Which pressure gives BaTiCuO4 (I4mm) a lattice parameter a of 3.6773 Å, within 0.0020 Å? Runs with PBEsol in VASP settle it. The available settings are 0, 2, 4, 6 and 8 GPa, and no others can be run.

The search starts at 0 GPa, with a result of 3.7141 Å. The current value is too high. It is known that pressure usually shortens the lattice parameters. This points to 4 GPa, and the run there gives 3.6891 Å.

A linear estimate from the last two runs puts the target near 5.9 GPa. The closest setting, 6 GPa, gives 3.6773 Å. The result lies within the tolerance, so no further run is needed.